Among 10 crystals that contain scandium, we look for one whose effective hole mass equals 0.65 mₑ, within 0.05 mₑ, calculating one candidate after another with LDA in Quantum ESPRESSO. The table below collects the minimum direct gap of the candidates from earlier calculations.

| candidate | structure | minimum direct gap (eV) |
|---|---|---|
| Y2ScInN4 | R-3m | 1.368 |
| YScGaN3 | P3m1 | 1.657 |
| ScInN2 | P-4m2 | 2.063 |
| ScGaInN3 | C2/m | 1.890 |
| ScAl2GaN4 | P3m1 | 2.930 |
| YScN2 | P3m1 | 1.876 |
| ScNiAs | half-Heusler | 1.342 |
| Sc2AlIn3N6 | C2/m | 2.618 |
| ScZnAlO4 | R3m | 3.336 |
| LaYSc2O6 | Cm | 3.381 |

The choice follows a trend in earlier results for crystals that contain scandium: where the minimum direct gap is larger, the effective hole mass is mostly larger as well.

1. We start with LaYSc2O6, which gives 1.79 mₑ.
2. This is too high, so the next candidate has a smaller minimum direct gap: YScGaN3, at 1.657 eV. It gives 0.68 mₑ.

With this result, the crystal matches the target, and the search finishes.